At which biaxial strain in the (110) plane does the density of AlGa2As3 (P-4m2) come to 4.613 g/cm³, to within 0.010 g/cm³? Calculations with PBEsol in SIESTA 5.4.2 are used to find out. Runs are limited to 0, +1.5, +3 and +4.5 %.

A first calculation at 0 % yields 4.681 g/cm³. The current result is too high. Since stretching a crystal usually lowers its density, the next run uses +3 %, on the side this indicates. It gives 4.545 g/cm³.

A straight line through the last two points meets the target at about +1.5 %, so the next run is at +1.5 %, the nearest available setting. It gives 4.610 g/cm³. This meets the target of 4.613 g/cm³ within the tolerance, and the search stops here.